### Finding the right strain along [11-20] under uniaxial stress for the volume per atom of In3Ni2 (P-3m1)

The question was at which strain along [11-20] under uniaxial stress the volume per atom of In3Ni2 (P-3m1) reaches 18.302 Å³, to within 0.010 Å³. I've tried to answer it with MACE-MPA-0 calculations in MACE. Bear in mind that the only settings available for runs are -1.6, -0.8, 0, +0.8 and +1.6 %.

At +1.6 %, the starting point, the result was 18.402 Å³. So far the value had come out too high. As stretching a crystal usually gives it more volume, the sensible next step was +0.8 %, and that run gave 18.333 Å³. Since the value moved towards the target without reaching it, I carried on in the same direction to 0 %, which gave 18.267 Å³. So the search ends without a match. The target, 18.302 Å³, falls between the results for the neighbouring settings 0 % and +0.8 %, and neither is within the tolerance. The closest result is 18.333 Å³, for +0.8 %. On a straight line between the two, the target would be met at about +0.42 %.